The goal is to find the biaxial strain in the (001) plane that gives VCrH (Cm) a density of 6.284 g/cm³, within 0.010 g/cm³. Calculations with PET-MAD-S 1.6 in UPET are used for this. We were limited to runs at 0, +1.5, +3 and +4.5 %.

The first run, at 0 %, gives 6.462 g/cm³. So far the result is too high. Since stretching a crystal usually lowers its density, the next setting should be +1.5 %. The run with +1.5 % gives 6.375 g/cm³. A straight line through the last two runs reaches the target at about +3.1 %. The nearest available setting is +3 %. It gives 6.286 g/cm³. This value is close enough to 6.284 g/cm³. No further runs are needed.